The task here is to find the biaxial strain in the (001) plane at which the mean nearest-neighbour distance of MnZnO2 (Pmc2_1) comes to 1.998 Å, within 0.001 Å. We answer it by calculation with optB88-vdW in SIESTA. Only a discrete set of settings can be examined here, namely -3, -2, -1 and 0 %.

The search starts at 0 %, where the calculation gives 2.011 Å. The value so far is too high. Since stretching a crystal usually moves its atoms apart, the next setting lies on the side that corrects this, and it is -2 %. It gives 2.003 Å. By a linear estimate from the two latest runs the target lies at about -3.3 %, so the next run is made at -3 %, the nearest setting available. It gives 1.999 Å. That is within the tolerance, and the search stops here.